Question: which of 11 crystals that contain aluminium reaches a formation energy of −3.07 eV/atom, within 0.07 eV/atom? I compute candidates one by one using PBE in SIESTA 5.4.2. The mean atomic mass is already known for each candidate, as listed below.

| candidate | structure | mean atomic mass (u) |
|---|---|---|
| Al4Pd | Ccce | 43 |
| AlGa3O6 | Cm | 33 |
| Al6Co3Ni2Ag | P-3m1 | 47 |
| AlGaAg2S4 | I-4 | 55 |
| GaAlP2 | P-4m2 | 40 |
| SrTiAl2O6 | Imm2 | 29 |
| Al5Ni2Cu3 | P4/mmm | 44 |
| YSc4Al2N7 | C2/m | 30 |
| SrLuAl4Ge4 | P2/m | 66 |
| TiAl8Co4 | I4/mmm | 38 |
| Al2GaAsP2 | Imm2 | 43 |

I rely on a trend from earlier results for crystals that contain aluminium: those whose mean atomic mass is higher mostly have a formation energy that is higher.

My first run is for Al4Pd. The formation energy is −0.22 eV/atom.

The result is above the target. Next is SrTiAl2O6, whose mean atomic mass is lower at 29 u. It gives −3.03 eV/atom.

The result is close enough to −3.07 eV/atom. I take this crystal as the answer.